# Matching a set band gap among crystals of space group R-3m

Using HSE06+D3(BJ) in VASP 6.6.1, candidates from 11 crystals of space group R-3m are calculated in turn to find a band gap of 0.45 eV, within 0.07 eV. The crystal structures had been relaxed with r2SCAN+D3(BJ) before these calculations. The table gives the mean atomic mass of each candidate, known in advance.

```
candidate  mean atomic mass (u)
O                          16.0
HfS2                       80.9
In2Se3                     93.3
SnTe2                     124.6
In2S3                      65.2
Bi3Se4                    134.7
In2Te3                    122.5
InBi3Se6                  121.6
Sb2Te3                    125.3
HfSe2                     112.1
ZrTe2                     115.5
```

In crystals of space group R-3m, mean atomic mass is a useful guide, since earlier results mostly pair a higher mean atomic mass with a smaller band gap.

HfS2 is calculated first and gives 1.77 eV. That is too high, so the next candidate should have a higher mean atomic mass: InBi3Se6, with 121.6 u, which gives 0.97 eV. The value lies above the target. A higher mean atomic mass is called for, and Bi3Se4, at 134.7 u, gives 0.00 eV. Following a straight line through the last two results, a mean atomic mass of about 128.6 u should fit. Sb2Te3, with 125.3 u, is the nearest remaining and gives 0.46 eV. Found after four runs: this crystal is within the tolerance of the target value.